Screening crystals of space group Cm that contain antimony by band gap

Here 10 crystals of space group Cm that contain antimony are searched for a band gap of 0.36 eV, within 0.04 eV, with one candidate at a time calculated by PBE in SIESTA 5.4.2.

The volume per atom of each candidate is known from earlier calculations and is listed below.

\begin{tabular}{lr}
\hline
candidate & volume per atom (Å³) \\
\hline
AlIn6Sb2As5 & 30.835 \\
Al5In3Bi2Sb4P2 & 30.783 \\
Al4SbAs2P & 24.702 \\
Y2Sc3InSb6 & 28.034 \\
Al3GaSb3As & 28.805 \\
AlIn5Sb6 & 35.749 \\
AlB5Sb6 & 20.540 \\
Al4Sb3As & 28.769 \\
Al3SbAsP & 24.799 \\
Al4SbP3 & 23.135 \\
\hline
\end{tabular}

Among crystals of space group Cm that contain antimony, a larger volume per atom has mostly gone with a smaller band gap in earlier results, and this guides the search. For Al4Sb3As, the first candidate, the result is 0.78 eV. Next, because the value is too high, comes AlIn6Sb2As5, whose volume per atom of 30.835 Å³ is larger. Its result is 0.00 eV. A straight line through the last two results puts the target at a volume per atom of about 29.881 Å³. Of those left, Al5In3Bi2Sb4P2 comes nearest (30.783 Å³), and it gives 0.00 eV. That is too low, so a crystal with a smaller volume per atom comes next: Al3GaSb3As, whose volume per atom is 28.805 Å³. It gives 0.33 eV. The crystal thus meets the target within the tolerance, and the search ended.